PBEsol calculations in CP2K 2026.2 are used to find the share of Hf replaced by Zr that gives CaHfTe3 (Pnma) a lattice parameter a of 7.8442 Å. A result within 0.0020 Å counts as a match. The settings that can be computed are 0, 25, 50, 75 and 100 %.

First run: 7.8538 Å at 100 %. The first run sat at the edge of the available settings. It came out too high. Settings on only one side are left to try. The run with 50 % gives 7.8344 Å.

A straight line through the last two runs reaches the target at about 75 %. The nearest available setting is 75 %. It gives 7.8453 Å. That is within the allowed distance from 7.8442 Å. The search is complete.